Which of 10 point defects in crystals that contain copper has a substitution energy of -2.3 eV, within 0.2 eV? To answer this, the substitution energy is computed with HSE06, using the unnamed plane-wave code, for one candidate at a time.

Earlier calculations give the change in volume per atom of each candidate, as listed in the following table.

| candidate | crystal structure | defect | change in volume (%) |
|---|---|---|---|
| ZnCu2SiS4 | Pmn2_1 | Sb-doped, cell of 32 atoms | 3.31 |
| MgCu2SiSe4 | Pmn2_1 | Ge-doped, cell of 32 atoms | 0.74 |
| ZnCuAgSnSe4 | I-4 | Ge-doped, cell of 32 atoms | -1.36 |
| CuPSe | Pnma | Zn-doped, cell of 24 atoms | 1.51 |
| CuPt7 | Fm-3m | Au-doped, cell of 32 atoms | 0.55 |
| YCuO2 | R-3m | P-doped, cell of 52 atoms | 1.85 |
| SrCu2O3 | Cmmm | Li-doped, cell of 36 atoms | -0.35 |
| Cu2ZnSnS4 | I-42m | Se-doped, cell of 32 atoms | 2.22 |
| ZnCu2SiTe4 | I-42m | S-doped, cell of 32 atoms | -2.22 |
| Cu2GeSe2S | Imm2 | Sb-doped, cell of 30 atoms | 1.98 |

Among point defects in crystals that contain copper, a larger change in volume per atom has mostly gone with a higher substitution energy in earlier results, and the search makes use of this.

1. The first calculation is made for Sb-doped Cu2GeSe2S and yields 0.5 eV.
2. The result lies above the target, so the search turns to Li-doped SrCu2O3, whose change in volume per atom of -0.35 % is smaller. Its calculated value is -2.3 eV.

Since this result is within the tolerance of the target value, the search among the candidates is complete.